**Screening crystals that contain magnesium for a target refractive index**

Here we look for a crystal among 11 crystals that contain magnesium with a refractive index of 1.5, within 0.1, calculating the refractive index with PBE in VASP 6.6.1 candidate by candidate. The band gap of each candidate comes from earlier calculations and is collected in the following table.

| candidate | structure | band gap (eV) |
|---|---|---|
| SrMg2N2 | P-3m1 | 1.700 |
| SrMgI4 | R-3m | 1.786 |
| Mg4ZrSiO8 | C2/m | 3.127 |
| Mg4SiSnO8 | F-43m | 2.982 |
| Mg2SeS | P-4m2 | 2.750 |
| Mg2PCl | P3m1 | 1.777 |
| Sr2MgMoO6 | I4/m | 2.188 |
| Rb2CaMgF6 | Fm-3m | 6.758 |
| Ca3MgF8 | Pm-3m | 6.351 |
| Mg3Se2S | I-4m2 | 2.689 |
| MgHfO3 | R3m | 1.896 |

Earlier results for crystals that contain magnesium show that those with a larger band gap mostly have a lower refractive index, which helps guide the choice. The first candidate is MgHfO3, and its refractive index comes out as 2.0. Since the result is above the target, a crystal with a larger band gap comes next. Ca3MgF8, at 6.351 eV, gives 1.5. That is close enough to 1.5, which makes this the crystal the search was after.